This search goes through 11 films with (010) faces, calculating one density of states near the Fermi level at a time with PBE in Quantum ESPRESSO 7.5, until one comes within 0.010 states/eV per atom of 0.455 states/eV per atom.

From earlier calculations, the candidates have the following values of mean nearest-neighbour distance.

```json
[
  {"candidate": "AgW2(010)", "crystal structure": "Fmmm", "film": "4.4 Å", "mean nearest-neighbour distance (Å)": 2.598},
  {"candidate": "Ba2PdO3(010)", "crystal structure": "Immm", "film": "6.2 Å", "mean nearest-neighbour distance (Å)": 2.266},
  {"candidate": "InSb(010)", "crystal structure": "Pmmn", "film": "12.2 Å", "mean nearest-neighbour distance (Å)": 2.975},
  {"candidate": "TaWMo(010)", "crystal structure": "–", "film": "14 Å, Mo at the surface", "mean nearest-neighbour distance (Å)": 2.721},
  {"candidate": "NiPtSiGe(010)", "crystal structure": "P2_1/m", "film": "7.1 Å", "mean nearest-neighbour distance (Å)": 2.322},
  {"candidate": "ZrHfSi2(010)", "crystal structure": "P2_1/m", "film": "7.6 Å", "mean nearest-neighbour distance (Å)": 2.552},
  {"candidate": "HfTa2NbO8(010)", "crystal structure": "Imm2", "film": "3.5 Å", "mean nearest-neighbour distance (Å)": 1.960},
  {"candidate": "WP2(010)", "crystal structure": "Cmc2_1", "film": "11.2 Å", "mean nearest-neighbour distance (Å)": 2.291},
  {"candidate": "Ca2WN2(010)", "crystal structure": "C2/m", "film": "7.8 Å", "mean nearest-neighbour distance (Å)": 2.117},
  {"candidate": "TiVO4(010)", "crystal structure": "Cmmm", "film": "13.2 Å", "mean nearest-neighbour distance (Å)": 1.874},
  {"candidate": "MoP2(010)", "crystal structure": "Cmc2_1", "film": "16.8 Å", "mean nearest-neighbour distance (Å)": 2.280}
]
```

The choice of candidate is guided by earlier results for films with (010) faces, in which a larger mean nearest-neighbour distance mostly came with a higher density of states near the Fermi level.

1. We begin with AgW2(010). Its density of states near the Fermi level comes out as 0.736 states/eV per atom.
2. The value lies above the target. We therefore choose a crystal with a smaller mean nearest-neighbour distance, namely HfTa2NbO8(010) (1.960 Å), which gives 0.398 states/eV per atom.
3. From a linear estimate, a mean nearest-neighbour distance of about 2.068 Å should hit the target. Of the remaining crystals, Ca2WN2(010) is closest at 2.117 Å, and its result is 0.444 states/eV per atom.
4. The linear estimate from the last two results is a mean nearest-neighbour distance of about 2.155 Å. The closest remaining candidate is Ba2PdO3(010), with 2.266 Å, and it yields 0.631 states/eV per atom.

After four runs, the search ends without a match. From the results so far and the rule that guided the search, the crystal we are looking for should have a mean nearest-neighbour distance between 2.117 Å and 2.266 Å. However, none of the untried candidates falls in that range. The closest result was that of Ca2WN2(010), at 0.444 states/eV per atom.